We search for the pressure at which the density of BaLiLaTeO6 (F-43m) reaches 6.936 g/cm³ within 0.040 g/cm³, using PBEsol calculations in the unnamed plane-wave code. The available settings are limited to 0, 4, 8 and 16 GPa.

At 0 GPa, the first calculation yields 6.692 g/cm³. So far the result is too low. From physics, pressure raises the density. This points to 8 GPa, and the run gives 7.104 g/cm³. A straight line through the last two runs reaches the target at about 4.7 GPa. The nearest available setting is 4 GPa, which gives 6.909 g/cm³. The search therefore ends after three runs, since the result falls within the tolerance.

The next table records the complete sequence of runs described in this section, in the order in which we made them.

```
pressure (GPa)  density (g/cm³)
0                         6.692
8                         7.104
4                         6.909
```